The aim is to find the pressure at which In2Ge2O7 (C2/m) has a band gap of 2.386 eV to within 0.020 eV, using PBEsol in Quantum ESPRESSO. We can carry out calculations at 0, 5, 10 and 15 GPa, and at no other settings.

A first calculation at 0 GPa yields 2.010 eV. The opening run used the end setting and fell short. Only one side of the range is left to try, so the next run uses 5 GPa, giving 2.259 eV. The result moved towards the target without reaching it. Going further, to 10 GPa, gives 2.396 eV. This is close enough to 2.386 eV, and the search ends after three runs. By interpolation, the value 2.386 eV itself lies at about 9.64 GPa.